For Sc5AlN6 (P2/m), we look for the strain along [001] under uniaxial stress that gives a volume per atom of 10.69 Å³ (within 0.01 Å³). Calculations with PBEsol in VASP will tell us. Runs are possible at -3, -2, -1 and 0 %, and at no other setting.

Run one, at 0 %, gives 10.75 Å³. We are too high at the moment. Recall that stretching a crystal usually gives it more volume. This points us to -1 %, which gives 10.68 Å³. This is within the tolerance, and the search ends. In total we made two runs.